Which of the crystals that contain magnesium has the wanted formation energy

The task is to find, among 11 crystals that contain magnesium, a crystal with a formation energy of −2.4260 eV/atom, within 0.0900 eV/atom. We calculate the formation energy for one candidate after another, with MACE-MPA-0 in MACE. Before starting, it helps to recall the mean nearest-neighbour distance of the candidates, known from earlier calculations:

| candidate | structure | mean nearest-neighbour distance (Å) |
|---|---|---|
| Mg2Zn2TeSe3 | R3m | 2.5665 |
| Mg2NbGeO6 | R3 | 1.9741 |
| MgCdO2 | P-4m2 | 2.0620 |
| MgSiP2 | P3m1 | 2.2915 |
| MgCdTe2 | R3m | 2.8327 |
| MgZnBi4O12 | Pm | 2.1175 |
| Mg2NiTe3 | P6_322 | 2.8861 |
| MgZrAl2O6 | R32 | 1.9258 |
| Mg2Zn3CdSe6 | P3m1 | 2.5338 |
| MgSb2O5 | Cmcm | 2.0595 |
| Mg2GaIn2Hg | Pm | 2.9674 |

In earlier results for crystals that contain magnesium, crystals whose mean nearest-neighbour distance is larger mostly have a formation energy that is higher. This gives us a reasonable order in which to try the candidates. Our starting candidate is MgSb2O5. Its formation energy turns out to be −1.7268 eV/atom. This is too high, so we turn to a crystal with a smaller mean nearest-neighbour distance: MgZrAl2O6, whose mean nearest-neighbour distance is 1.9258 Å. It gives −3.0809 eV/atom. A linear estimate gives a mean nearest-neighbour distance of about 1.9905 Å. Among the remaining candidates, Mg2NbGeO6 comes closest at 1.9741 Å. It gives −2.4441 eV/atom. Since this falls within the tolerance, this crystal is the answer, found after three runs.